Tuning the biaxial strain in the (001) plane to reach a chosen strain normal to the plane in Al2Mo (P4/mmm)

The goal is a strain normal to the plane of 0.4 % for Al2Mo (P4/mmm), within 0.1 %. We look for the biaxial strain in the (001) plane that gives it. The runs use PET-OMat-S in UPET 0.3.1. There are runs at -1.5, -0.75, +0.75 and +1.5 %. Those are the only settings we can use.

Start with +0.75 %. The value comes out at -0.3 %.

Right now we are too low. From physics, a crystal that is stretched in a plane usually gets thinner across it. So the next run should use -0.75 %. That run gives 0.4 %. This meets the target 0.4 % within the tolerance. No more runs are needed.